We want to find which of 15 crystals that contain cobalt has a formation energy of -0.3503 eV/atom, within 0.0300 eV/atom. We calculate the formation energy for one candidate at a time with PBEsol in VASP.

Before the search, we collect the known mean atomic mass of every candidate in a table.

```
candidate       structure  mean atomic mass (u)
LiCo2CuO4            C2/m                  31.5
FeCoNi2              P4mm                  58.0
CoCu3          Cu3Au type                  62.4
Co3Ni3Sn4TeS3          Cm                  75.1
CoNiMoSi6            I4mm                  42.5
InCo2                C2/m                  77.6
Fe5CoCuPt          P4/mmm                  74.6
Ti4Co5Ni           P4/mmm                  54.5
LaCo3Si2           P6/mmm                  62.0
Sc3CoB2C2            Imm2                  29.9
Al5Co4Ru           P4/mmm                  47.2
Fe7Co4Ni3              Pm                  57.3
Co3Pb2               R-3m                 118.2
MnAlCo2          P4_2/mmc                  49.9
Al2CoCu           Heusler                  44.1
```

For crystals that contain cobalt, earlier results link a higher mean atomic mass to a higher formation energy in most cases, and this guides the choice.

The first candidate is LiCo2CuO4, and its formation energy is -1.1557 eV/atom. Because the result is too low, we move to a higher mean atomic mass and choose Co3Ni3Sn4TeS3 (75.1 u). Its result is -0.3427 eV/atom. The result falls within the tolerance, so this is the crystal the search is after.